I sought, among 13 point defects in crystals that contain mercury, a crystal with a change in volume per atom of -1.712 % within 0.200 %. The change in volume per atom was computed with PBEsol in the unnamed plane-wave code, one candidate at a time.

From earlier calculations, the distance to the site's neighbours of each candidate is already known. I list these values in the following table.

```
candidate    crystal structure                                           defect  mean distance to neighbours (Å)
Ag2HgSiS4                I-42m                       In-doped, cell of 32 atoms                            2.612
Ba2CuHgS4               P4/mmm                        P-doped, cell of 32 atoms                            2.331
Mg2Hg2TeSe3                R3m                        P-doped, cell of 32 atoms                            2.470
CdHgSeS                   Pmm2                        P-doped, cell of 32 atoms                            2.464
Ag5HgSn2                    Pm                                           20% Pb                            3.244
InHgAsSe                   R3m                       Cd-doped, cell of 28 atoms                            2.610
MnHg2S3                  I-4m2                       Bi-doped, cell of 24 atoms                            2.706
HgGeSb2                    R3m                       Si-doped, cell of 28 atoms                            2.487
In2HgS4               I4_1/amd                       Ge-doped, cell of 28 atoms                            2.527
MgHgTeSe                   R3m                        P-doped, cell of 28 atoms                            2.474
Cd3Hg2S5                   R3m                                            5% Bi                            2.784
HgPt5P                  P4/mmm                       Ir-doped, cell of 28 atoms                            2.849
CaHgSO                  P6_3mc  25% F, +1.6% biaxial strain in the (0001) plane                            2.459
```

Among point defects in crystals that contain mercury, a larger distance to the site's neighbours has mostly gone together with a larger change in volume per atom in earlier results, and I let this guide my choice. A first calculation, for P-doped CdHgSeS, gives -0.303 %. As the value is too high, I went on to P-doped Ba2CuHgS4, whose distance to the site's neighbours of 2.331 Å is smaller. The calculation gives -1.592 %. That matches the target of -1.712 %, and the search among the crystals is complete.